Films that contain gallium: a search by work function

Among 13 films that contain gallium, we want one whose work function comes to 4.10 eV, within 0.04 eV. The calculations use PBE in VASP 6.6.1, one candidate at a time.

From earlier calculations we already know the mean nearest-neighbour distance of each candidate. Here they are:

| candidate | crystal structure | film | mean nearest-neighbour distance (Å) |
|---|---|---|---|
| GaBP2(100) | P-4m2 | 12.3 Å | 2.1145 |
| Ga2Co3NiAs2(001) | – | 9 Å, Ni at the surface | 2.3528 |
| GaSb(110) | P4/mmm | 8.7 Å | 2.8559 |
| LiGaAg2(110) | Heusler | 9.0 Å | 2.7212 |
| ScGa(110) | CsCl type | 9.5 Å | 2.9011 |
| Ga3AsN2(100) | I-4m2 | 5.3 Å | 2.0335 |
| Sc4GaIn(11-20) | P-6m2 | 5.0 Å | 2.9229 |
| GaAu(010) | Pnma | 7.5 Å | 2.6144 |
| Ga2In3(100) | I4/mmm | 5.1 Å | 3.0172 |
| Ga2FeCo3As2(001) | – | 9 Å, Fe at the surface | 2.3639 |
| TiGa2Co3(110) | – | 12 Å, Ti at the surface | 2.4682 |
| GaNi2Bi(100) | Pmn2_1 | 6.1 Å | 2.4691 |
| Ga4InSb2As3(010) | Imm2 | 6.4 Å | 2.5715 |

To choose well, we use what earlier results show for films that contain gallium, namely that a larger mean nearest-neighbour distance mostly comes with a smaller work function.

Our first candidate, Ga3AsN2(100), gives 4.17 eV. Too high. So we look for a larger mean nearest-neighbour distance and choose GaBP2(100), at 2.1145 Å. Its result is 4.78 eV. This time the rule of thumb did not work: the result for GaBP2(100) moved away from the target. Other things besides the mean nearest-neighbour distance matter, and the search goes on. Since the result is too high, the next candidate should have a larger mean nearest-neighbour distance. We take LiGaAg2(110) (2.7212 Å) and get 4.11 eV. This crystal meets the target of 4.10 eV, so no more candidates need to be checked. In total the search took three runs.